At which share of S replaced by Te does the lattice parameter c of Zn3Hg2Se2S3 (R3m) come to 17.283 Å, within 0.080 Å? Calculations with PBE in VASP are used to answer this. Calculations are available only at the following settings: 0, 33.3, 66.7, 83.3 and 100 %.

Starting at 83.3 %, the result is 18.035 Å.

Too high so far. To find out which way to move, a second run is made at 33.3 %, and it yields 17.476 Å.

The last two runs, joined by a straight line, point to about 16 %. The nearest setting that can be used is 0 %, giving 17.058 Å.

The target of 17.283 Å is bracketed by the neighbouring settings 0 % and 33.3 %, but neither result lies within the tolerance. The closest is 33.3 %, which gives 17.476 Å. A linear interpolation between the two results suggests that the target would be reached at around 18 %. No setting is therefore selected.

The complete record of these runs follows, arranged in the order in which they were performed.

| share replaced (%) | c (Å) |
|---|---|
| 83.3 | 18.035 |
| 33.3 | 17.476 |
| 0 | 17.058 |